Biaxial strain in the (001) plane required for a target density in Si3Sn (P-4m2)

Calculations with PET-OMat-S in UPET 0.3.1 determine the biaxial strain in the (001) plane at which Si3Sn (P-4m2) has a density of 3.423 g/cm³, to within 0.010 g/cm³. The available settings are limited to -3, -1.5, 0, +1.5 and +3 %.

Run 1 at −1.5 % yields 3.596 g/cm³.

Current result: too high. Because stretching a crystal usually lowers its density, the search moves to +1.5 %. Result: 3.477 g/cm³.

By a linear estimate the target lies at about +2.9 %. The next run is at the nearest available setting, +3 %: 3.421 g/cm³.

This is within tolerance. The search ends.